## Finding the pressure that gives CoSi2 (fluorite) its target density

We want the pressure at which the density of CoSi2 (fluorite) comes to 5.302 g/cm³, give or take 0.020 g/cm³. Calculations with PBE in GPAW 26.7.0 should tell us. For this study, runs are limited to 0, 5, 10 and 15 GPa, with nothing in between.

Starting point: 0 GPa, which gives 4.932 g/cm³.
So far the result is too low. We know that pressure raises the density, so that points to 5 GPa as the next setting. It gives 5.063 g/cm³.
From the last two runs, a linear estimate lands at about 14.1 GPa. The closest setting we can use is 15 GPa. Result: 5.295 g/cm³.
That is inside the tolerance, so the search stops here after three runs.